Solution: choosing the pressure that gives InAuTeS (R3m) its wanted mean nearest-neighbour distance

The task is to find the pressure at which InAuTeS (R3m) has a mean nearest-neighbour distance of 2.532 Å, within 0.002 Å. The runs use PBE in VASP 6.6.1. The setting must be one of 0, 1.5, 3 and 4.5 GPa, as no other runs are possible.

A first calculation at 0 GPa yields 2.574 Å. Here the value is too high. It is known that pressure usually brings the atoms closer together, so 3 GPa is chosen next. The run gives 2.544 Å. Next comes 4.5 GPa, the available setting nearest to 4.2 GPa, where a straight line through the last two runs reaches the target. It gives 2.531 Å. Here the result meets the target of 2.532 Å within the tolerance, and the search is finished.